The target is a formation energy of 0.26 eV/atom, within 0.03 eV/atom. There are 10 crystals that contain boron to choose from. Candidates are calculated one by one, using PET-OMAD-S in UPET.

The table below shows the volume per atom for each candidate. These values come from earlier calculations.

```
candidate         volume per atom (Å³)
ScVB2 (Pmn2_1)                  10.618
GaInBSb3 (P3m1)                 26.522
Nb2MoB6 (R-3m)                   8.939
LiBC5 (Amm2)                     9.042
CaSnBN (P4/nmm)                 17.012
AlB2PN2 (Imm2)                  12.922
B3PN2 (I-4m2)                    7.570
SrB6 (Pm-3m)                    10.390
ScGa2B3N6 (P3m1)                 8.934
VZn2BAs4 (I-4)                  19.466
```

Earlier results cover crystals that contain boron. In them, the formation energy is mostly higher where the volume per atom is larger. This helps decide which candidate to try.

The search begins with LiBC5. The formation energy is -0.14 eV/atom. That is too low. So the next crystal should have a larger volume per atom. The choice is CaSnBN, with a volume per atom of 17.012 Å³. It gives -0.36 eV/atom. Against the rule of thumb, CaSnBN moved the result away from the target. The volume per atom is not the only factor. The search continues. Since the result is too low, the next candidate should have a larger volume per atom. GaInBSb3, at 26.522 Å³, gives 0.25 eV/atom. This crystal meets the target of 0.26 eV/atom. The search is complete.